Searching crystals that contain selenium for a crystal with a target maximum atomic spin moment

Among 11 crystals that contain selenium, I searched for one whose maximum atomic spin moment is 1.51 μB to within 0.05 μB. Each candidate was calculated separately with PBE+D3(BJ) in VASP.

The volume per atom of each candidate is known from earlier calculations and is listed below.

```
candidate   structure  volume per atom (Å³)
ReSeS            Imm2                  18.6
PtReSeS3         P3m1                  18.2
NbReSe3S         P3m1                  19.6
V2Te3Se          P3m1                  22.7
VW3Te2Se6        P3m1                  20.8
ZrHf2VSe8       P-3m1                  22.9
VSe2             Pa-3                  19.4
TiVSeS3          P3m1                  18.1
V2TeSe3        Pmn2_1                  20.4
VPt2Se6          C2/m                  20.0
VSn2Te3Se3       P3m1                  25.7
```

Earlier results for crystals that contain selenium show that those with a larger volume per atom mostly have a larger maximum atomic spin moment. I use this to guide the choice.

Starting candidate: NbReSe3S, result 0.20 μB.

To bring the value up, I picked VSn2Te3Se3, with a larger volume per atom (25.7 Å³), and got 1.53 μB.

That matches the target of 1.51 μB within the tolerance, so this is the crystal I was after.